Finding the biaxial strain in the (001) plane that gives InCu6Bi (Pmm2) the wanted volume per atom

We're searching for the biaxial strain in the (001) plane that gives InCu6Bi (Pmm2) a volume per atom of 15.865 Å³, plus or minus 0.020 Å³, by running PBE in GPAW at several settings. Runs exist for 0, +1.2, +2.4 and +3.6 %. Those are the only settings we can pick from.

So first we try +2.4 %. That gives 15.775 Å³.

The current value is too low. It is known that stretching a crystal usually gives it more volume. Following that, the next setting is +3.6 %, with a result of 15.872 Å³. So the result falls within the tolerance, and the search is finished after two runs.